This search looks for the biaxial strain in the (001) plane that gives CuAu2Sn3 (C2/m) a volume per atom of 21.61 Å³, within 0.01 Å³. All runs use PET-MAD-S 1.6 in UPET 0.3.1. Runs can only be done at the following settings: 0, +0.5, +1 and +1.5 %.

The first result, at 0 %, is 21.52 Å³. So far the result is too low. The physics helps here: stretching a crystal usually gives it more volume. Following that, we go to +1 %, which gives 21.70 Å³.

A linear estimate based on the last two runs lands at about +0.50 %. The run at the nearest setting, +0.5 %, gives 21.61 Å³. This falls inside the tolerance, so the search is finished.